Biaxial strain in the (110) plane as a route to a target density in Ga3AlN4 (P-43m)

Task: find the biaxial strain in the (110) plane that gives Ga3AlN4 (P-43m) a density of 5.367 g/cm³, within 0.020 g/cm³. The answer comes from LDA calculations done in VASP 6.6.1. Runs can only be done at 0, +1, +2 and +3 %.

The first setting is 0 %, and it gives 5.570 g/cm³.

The current result is too high, and stretching a crystal usually lowers its density. The search therefore continues with +1 %, which gives 5.490 g/cm³.

A straight line through the last two points crosses the target at about +2.5 %. Of the available settings, +3 % is nearest. It gives 5.329 g/cm³.

The target is enclosed by the runs at +1 % and +3 %. The next run, at +2 %, lies between them and gives 5.409 g/cm³.

No available setting meets the target. The neighbouring settings +2 % and +3 % give results on either side of 5.367 g/cm³, but both miss the tolerance. Closest is +3 %, at 5.329 g/cm³. Linear interpolation puts the target at about +2.5 %.